### How I found the thickness of a film with (100) faces for a chosen ionisation energy in AlGaO3 (C2/m)

The question is at which thickness of a film with (100) faces the ionisation energy of AlGaO3 (C2/m) reaches 8.124 eV, within 0.003 eV. I answered it with HSE06@PBE calculations in GPAW 26.7.0. Before these calculations, the geometries had already been relaxed with PBE. For this I'm restricted to runs at 5.2, 10.4, 15.7 and 20.9 Å.

At 5.2 Å the first calculation gives 8.050 eV. A run at one limit of the range gave a value that is too low. The search can only move inward from there. Next comes 10.4 Å, with a result of 8.115 eV. Right direction, not far enough. Going on to 15.7 Å gives 8.122 eV. That falls inside the tolerance, and the search took three runs in total.